### Looking through crystals of three elements for the right longitudinal speed of sound

Here the task was to find, among 14 crystals of three elements, a crystal with a longitudinal speed of sound of 3.98 km/s (tolerance 0.10 km/s). We worked through them one by one with MACE-MPA-0 calculations in MACE 0.3.16. From earlier calculations we already had the volume per atom of each candidate, listed below.

```
candidate     structure  volume per atom (Å³)
TaNbB2             R-3m                12.203
ScNiBi     half-Heusler                20.466
HfSn3Te8           R-3m                34.775
Ta2VAl9            Fmmm                15.007
ZrAlFe4            Pmma                13.573
VMoTe2            P-3m1                21.602
PtRhSi     half-Heusler                15.073
Zn3CoF8            C2/m                12.303
Ni3AuSn2          P-3m1                15.161
Al3P2N             P3m1                17.169
NbMoAs4            P2/c                17.545
MnFe2Ni9          P-3m1                11.244
TaNbAl4            Imma                16.093
SrCu7O12           Im-3                10.117
```

The choice was guided by earlier results for crystals of three elements, where those with a larger volume per atom mostly had a lower longitudinal speed of sound.

The first candidate was NbMoAs4, and its longitudinal speed of sound came out as 5.68 km/s. It was too high, so we went for a crystal with a larger volume per atom. That was VMoTe2, at 21.602 Å³, and it came out at 4.07 km/s. So this was the crystal we had been looking for.